One at a time, 10 crystals that contain zinc are calculated with PBE+D3(BJ) in CP2K 2026.2 until one shows a minimum direct gap of 2.735 eV, within 0.080 eV.

The table below summarises the volume per atom of the candidates, known from earlier calculations.

```
candidate,structure,volume per atom (Å³)
MgZnO2,R-3m,9.74
ZnSn5O6,Pmm2,18.11
Zn3Cd3HgSe7,R3m,26.19
Zn2Sn3O8,C2/m,12.85
ZnCdSe2,P3m1,25.77
ZnSnO3,R-3,11.78
Li2ZnGeO4,C2/m,9.06
ZnS,P6_422,17.60
ZnCd2HgS4,P3m1,24.14
MgZn2O3,P6_3mc,12.17
```

Among crystals that contain zinc, a larger volume per atom has mostly gone with a smaller minimum direct gap in earlier results, and this guides the search.

To begin with, ZnS is calculated and yields 1.749 eV.

That is too low, so a crystal with a smaller volume per atom comes next: MgZnO2, whose volume per atom is 9.74 Å³. It gives 2.759 eV.

The crystal thus meets the target within the tolerance, and the search ended.